For NbMoN2 (Pmm2), the aim is a Fermi velocity of 4.77 ×10⁵ m/s, within 0.01 ×10⁵ m/s, and the quantity to be varied is the biaxial strain in the (001) plane. The calculations were carried out at the PBEsol level in GPAW 26.7.0. Calculations are, however, available only at -3.6, -2.4, -1.2 and 0 %, so the answer must be drawn from these settings alone.

At 0 %, the calculation yields 4.57 ×10⁵ m/s. At the extreme setting tried first, the value came out too low. This leaves only the settings on one side of it, and of these -2.4 % is the next to be tried, yielding 4.72 ×10⁵ m/s.

On a linear estimate, the target should be met at approximately -3.2 %. The closest setting on offer is -3.6 %, and there the result is 4.77 ×10⁵ m/s. As this is within the tolerance of the target, the search is complete, having required three runs in all.